This search goes through 11 crystals of space group C2 that contain nitrogen to find one whose volume per atom is 10.27 Å³, within 0.60 Å³. Candidates are run one at a time with PET-MAD-S 1.6 in UPET 0.3.1.

The table below lists the mean atomic mass of each candidate, which is already known.

```
candidate      mean atomic mass (u)
Sc3Al2InN6                     32.3
Al4N3F3                        20.7
Au4N3F3                        88.7
Au4Br3N3                      107.0
Ti6WMoC2N2                     51.6
Ga5Sb2AsN2                     69.5
In5Sb2AsN2                     92.1
B5Sb2AsN2                      40.1
Mg3ZnSi2Sn2N8                  34.0
In4Ag3AuI4N4                   96.5
Al5Sb2AsN2                     48.1
```

For crystals of space group C2 that contain nitrogen, earlier results suggest that the volume per atom is mostly larger when the mean atomic mass is higher. The choice of candidates follows this trend. For the first candidate, Au4N3F3, the calculation gives 14.66 Å³. The target lies below this result, so the search continues with Ga5Sb2AsN2, which has a lower mean atomic mass of 69.5 u. It yields 19.19 Å³. The result for Ga5Sb2AsN2 does not follow the rule of thumb and moves away from the target. We keep in mind that the mean atomic mass is not the only factor and go on. Since the value is too high, we pick Sc3Al2InN6, whose mean atomic mass is lower at 32.3 u. The calculation gives 10.50 Å³. Its result is within the tolerance, so the search stops here with this crystal as the answer.